Which of 14 crystals that contain nitrogen has a density of 4.30 g/cm³, within 0.30 g/cm³? The density is calculated with PET-OMat-S in UPET, one candidate at a time.

The table below gives the known mean atomic mass of each candidate.

```
candidate   structure  mean atomic mass (u)
Zr4Nb2C3N3       P3m1                  52.4
Y3Sc2InN6        P2/m                  46.3
Al2GaIn3N6       P3m1                  46.0
AlGa5P2N4          Cm                  41.1
VAlHN2          P-6m2                  21.4
TaV6N7            R-3                  41.8
ZrTiN2           P3m1                  41.8
Zr2HfCN2         P3m1                  66.8
Ta3Nb2VN6        P31m                  72.0
Al2B2P3N         P3m1                  22.8
YSc2Al3N6        C2/m                  28.7
TaVCN          P4/mmm                  64.5
Zr2Nb3N5       I4/mmm                  53.1
GaIn7Sb7N          Cm                 108.7
```

For crystals that contain nitrogen, earlier results indicate that the mean atomic mass and the density tend to rise together: a higher mean atomic mass mostly means a higher density. The choice of candidates follows this.

Zr2HfCN2 is calculated first. Its density is 9.02 g/cm³. The result is too high. Turning to a lower mean atomic mass, the next candidate is VAlHN2 (21.4 u), which gives 3.95 g/cm³. According to a straight line through the last two results, a mean atomic mass of about 24.5 u should meet the target. The closest of the remaining crystals is Al2B2P3N, with 22.8 u, which gives 2.79 g/cm³. For Al2B2P3N, the value moved away from the target. The mean atomic mass is evidently not the only factor, and the search continues. With the value too low, a candidate with a higher mean atomic mass follows. AlGa5P2N4, whose mean atomic mass is 41.1 u, gives 4.79 g/cm³. This is too high, so a crystal with a lower mean atomic mass is next: YSc2Al3N6, whose mean atomic mass is 28.7 u. It gives 4.33 g/cm³. This is the crystal sought, since its result meets the target of 4.30 g/cm³.